The goal is a mean nearest-neighbour distance of 2.5203 Å for Al4Ni2W3 (C222), within 0.0010 Å. The setting varied is the pressure. Calculations use PBEsol in VASP. Calculations are restricted to the settings 0, 2.5, 5 and 7.5 GPa.

At 0 GPa, the first run gives 2.5297 Å.

The value so far is too high. Since pressure usually brings the atoms closer together, the next setting is taken from the side this points to. That setting is 5 GPa. It gives 2.5124 Å.

The last two results define a straight line. This line meets the target at about 2.7 GPa. The next run uses the nearest setting, 2.5 GPa, and gives 2.5209 Å.

The result matches the target of 2.5203 Å within the tolerance. No further runs are needed.

The table below lists all runs described above, in the order in which they were made.

\begin{tabular}{lr}
\hline
pressure (GPa) & mean nearest-neighbour distance (Å) \\
\hline
0 & 2.5297 \\
5 & 2.5124 \\
2.5 & 2.5209 \\
\hline
\end{tabular}